**Screening films with (11-20) faces by surface energy**

Among 13 films with (11-20) faces, we seek one with a surface energy of 1.04 J/m², allowing a deviation of 0.07 J/m². Each candidate is calculated separately with PET-OMat-S, using UPET 0.3.1.

Values of the mean nearest-neighbour distance for all candidates, taken from earlier calculations, appear in the following table.

\begin{tabular}{lrrr}
\hline
candidate & crystal structure & film & mean nearest-neighbour distance (Å) \\
\hline
TiWPC(11-20) & R3m & 9.4 Å & 2.187 \\
Al3InN4(11-20) & P3m1 & 8.0 Å & 1.888 \\
ZrHfN2(11-20) & P-6m2 & 6.3 Å & 2.130 \\
MgCd2Te2Se(11-20) & P3m1 & 9.1 Å & 2.695 \\
Al3In2SbAs4(11-20) & R3m & 6.4 Å & 2.524 \\
CuInS2(11-20) & P3m1 & 5.9 Å & 2.325 \\
CeAg2As2(11-20) & P-3m1 & 4.4 Å & 2.684 \\
InN(11-20) & wurtzite & 3.5 Å & 2.075 \\
MnCoPb(11-20) & P6\_3/mmc & 9.0 Å & 2.554 \\
Si3Ge2C(11-20) & P3m1 & 9.1 Å & 2.148 \\
CoAs2O6(11-20) & P-31m & 4.8 Å & 1.798 \\
HfNbN2(11-20) & P-6m2 & 4.6 Å & 2.073 \\
Mg2Zn2CdS5(11-20) & R3m & 7.9 Å & 2.357 \\
\hline
\end{tabular}

For films with (11-20) faces, earlier results show that the mean nearest-neighbour distance and the surface energy mostly move in opposite directions, with a larger mean nearest-neighbour distance usually meaning a lower surface energy. This pattern guided which candidates were tried.

1. A first calculation, for Mg2Zn2CdS5(11-20), returns 0.40 J/m².
2. The value falls short, so InN(11-20) is calculated next, as its mean nearest-neighbour distance of 2.075 Å is smaller. This gives 1.06 J/m².

That result matches the target of 1.04 J/m², so this crystal is the one that was sought.